## The biaxial strain in the (0001) plane at which PbI2 (CdI2 type) attains a given mean nearest-neighbour distance

The question is at which biaxial strain in the (0001) plane the mean nearest-neighbour distance of PbI2 (CdI2 type) reaches 3.2324 Å, within 0.0009 Å. Calculations with PBE+D3(BJ) in VASP answer it. Runs could be performed at -2.25, -1.5, -0.75 and 0 % and at no other settings.

The search starts at 0 %, which gives 3.2397 Å. It is known that stretching a crystal usually moves its atoms apart. As the current value is too high, the next run uses -1.5 % and gives 3.2305 Å. Since the target falls between the results at -1.5 % and 0 %, the next run is at -0.75 %, which gives 3.2351 Å. The search ends without a match. The settings -1.5 % and -0.75 % are neighbours whose results bracket the target of 3.2324 Å, though both miss the tolerance. The closest result is that of -1.5 %, at 3.2305 Å, and a linear estimate puts the target at about -1.19 %.